Screening films with (11-20) faces by ionisation energy

Target: an ionisation energy of 5.831 eV, give or take 0.040 eV. Candidates: 9 films with (11-20) faces. Method: PBEsol in VASP, one crystal per run. Known band gaps of the candidates, from earlier calculations:

```
candidate           crystal structure   film  band gap (eV)
Al2In3As3P2(11-20)                R3m  4.1 Å           1.74
B2PN(11-20)                       R3m  5.8 Å           1.09
Cd2H2BrClO2(11-20)               P3m1  9.2 Å           2.60
Ga2AsN(11-20)                    P3m1  3.6 Å           2.06
MgCd2Te2Se(11-20)                P3m1  8.9 Å           1.74
InTlS2(11-20)                    R-3m  3.8 Å           1.67
GeSe(11-20)                       R3m  3.9 Å           0.82
Al2GaAs2P(11-20)                 P3m1  7.9 Å           1.05
AgBiPI(11-20)                     R3m  4.1 Å           0.72
```

For films with (11-20) faces, earlier results point one way: a larger band gap mostly comes with a higher ionisation energy. The choice of candidate follows this.

We start with Al2GaAs2P(11-20), which gives 5.354 eV. The value falls short. A larger band gap should help, so InTlS2(11-20), at 1.67 eV. It gives 5.821 eV. That matches the target of 5.831 eV, so this crystal is the one, found after two runs.